# The pressure at which Nb3CS2 (P-3m1) reaches a chosen change in volume per atom

Using PET-OMat-S as run in UPET 0.3.1, calculations are performed for Nb3CS2 (P-3m1) at several values of the pressure until its change in volume per atom lies within 0.2 % of −6.1 %. For this question, the available settings are 3, 6, 9 and 12 GPa. Runs at any setting in between cannot be made.

The initial run is made at 6 GPa and gives −3.2 %. The value lies above the target. Since one run alone does not indicate the direction to take, a second calculation is done at 12 GPa, which gives −6.0 %. This result lies close enough to the target, so no further runs are needed.